Selecting from crystals of four elements on the basis of effective hole mass

Which of 10 crystals of four elements has an effective hole mass of 1.56 mₑ, within 0.04 mₑ? To answer this, the effective hole mass is calculated candidate by candidate at the SCAN level using VASP 6.6.1. The band gap of each candidate, known from earlier calculations, is listed below.

```
candidate           band gap (eV)
ScAl2BiO6 (R3)                3.3
YScGa2N4 (I-4)                2.9
HfGe2SnO8 (Cmmm)              2.4
K3NaTe2O6 (P-3)               3.9
YAlIn2O6 (R3)                 2.9
NaAsCO (R3m)                  3.1
Ba2TiPbO6 (P4/mmm)            1.0
Cs2AgBiCl6 (Fm-3m)            2.0
LuScAl2O6 (P2_1/c)            3.7
SrTiAl2O6 (I-42m)             1.7
```

Previous results for crystals of four elements reveal a positive correlation: those with a larger band gap mostly exhibit a larger effective hole mass. This informs the order of evaluation.

We begin with Ba2TiPbO6, for which the effective hole mass is 1.32 mₑ. As this falls short of the target, a crystal with a larger band gap is chosen next: SrTiAl2O6, with 1.7 eV, which gives 1.04 mₑ. For SrTiAl2O6, the value departed from the target rather than approaching it, which shows that the band gap is not the sole factor. Further candidates are considered. Since the result lies below the target, the next candidate should have a larger band gap. The choice is YScGa2N4 (2.9 eV), giving 1.93 mₑ. A linear estimate based on the two latest results gives a band gap of about 2.4 eV. The closest remaining crystal, HfGe2SnO8 (2.4 eV), yields 1.53 mₑ. With 1.53 mₑ, HfGe2SnO8 satisfies the target of 1.56 mₑ after four runs.